**A crystal with the wanted formation energy among crystals that contain tungsten**

The question is which of 15 crystals that contain tungsten has a formation energy of -1.073 eV/atom, within 0.020 eV/atom. I calculate the formation energy with PBE+D3(BJ) in the unnamed plane-wave code, one candidate at a time.

Each candidate's mean atomic mass, already known beforehand, is in the table below.

<table>
<tr><th>candidate</th><th>mean atomic mass (u)</th></tr>
<tr><td>Nb3WSe4S4 (P1)</td><td>75.6</td></tr>
<tr><td>WSeS (R3m)</td><td>98.3</td></tr>
<tr><td>Ta2WMoS8 (Cm)</td><td>74.8</td></tr>
<tr><td>WMoO4 (P-6m2)</td><td>57.3</td></tr>
<tr><td>NbW3Te4S4 (Pm)</td><td>106.9</td></tr>
<tr><td>NbW3S8 (Cmcm)</td><td>75.1</td></tr>
<tr><td>Nb2W3Se5S5 (Cm)</td><td>86.2</td></tr>
<tr><td>VWTe2S2 (P3m1)</td><td>92.4</td></tr>
<tr><td>NbWTeSe3 (P3m1)</td><td>106.9</td></tr>
<tr><td>W4Mo3SnS16 (P-6m2)</td><td>69.0</td></tr>
<tr><td>NbW2MoSe4S4 (P-6m2)</td><td>83.4</td></tr>
<tr><td>W2Mo2SeS7 (Cm)</td><td>71.9</td></tr>
<tr><td>WMoS4 (C2/m)</td><td>68.0</td></tr>
<tr><td>W2TeS3 (P3m1)</td><td>98.6</td></tr>
<tr><td>Nb3WTe3S5 (Cm)</td><td>83.8</td></tr>
</table>

Among crystals that contain tungsten, a higher mean atomic mass mostly goes with a higher formation energy, according to earlier results. That guides which candidate I try.

1. Nb3WTe3S5 goes first, at -0.826 eV/atom.
2. Since the result lies above the target, I pick Ta2WMoS8, whose mean atomic mass is lower at 74.8 u. It gives -1.077 eV/atom.

This lies within the tolerance, so the search ends with this crystal after two runs.